The search concerns Ti2NClF2 (Pmmm): which strain along [010] under uniaxial stress gives a density of 3.91 g/cm³, within 0.01 g/cm³? It is carried out with PBEsol in GPAW 26.7.0. The available settings are limited to -3, -2, -1 and 0 %.

At 0 %, the first result is 3.84 g/cm³. So far the result is too low. It is known that stretching a crystal usually lowers its density. The next setting was therefore -1 %, which gave 3.87 g/cm³. A linear estimate from the last two runs puts the target near -2.3 %. The closest setting available is -2 %, which gives 3.90 g/cm³. The target is reached within the tolerance, and the search is stopped.